## Which of the crystals of space group Pm has the minimum direct gap we need

Out of 12 crystals of space group Pm, we want the one with a minimum direct gap of 3.21 eV within 0.10 eV. The minimum direct gap comes from PBE calculations in VASP 6.6.1, done candidate by candidate. From earlier calculations we already know the mean nearest-neighbour distance of every candidate. Here they are:

| candidate | mean nearest-neighbour distance (Å) |
|---|---|
| Y4Ga3BN8 | 1.9194 |
| Al3GaO6 | 1.8921 |
| Na2AsH2I | 2.2082 |
| MgZn3TeSe2S | 2.4831 |
| KLiTe2H2 | 2.0292 |
| LaYSc2O6 | 2.1290 |
| Zn3CdO4 | 2.0209 |
| Al2GaBAs4 | 2.2953 |
| Al7GaN8 | 1.9049 |
| Al2GaSb2As | 2.5810 |
| Mg3Zn2CdS6 | 2.4165 |
| YAl2InN4 | 1.9726 |

Earlier results for crystals of space group Pm show that those with a larger mean nearest-neighbour distance mostly have a smaller minimum direct gap. We use this to guide the choice among the candidates. Our first calculation is for Zn3CdO4: 0.31 eV. To bring the value up we choose a smaller mean nearest-neighbour distance: Al3GaO6 has 1.8921 Å and gives 3.15 eV. That is within the tolerance, so this is the crystal we were looking for.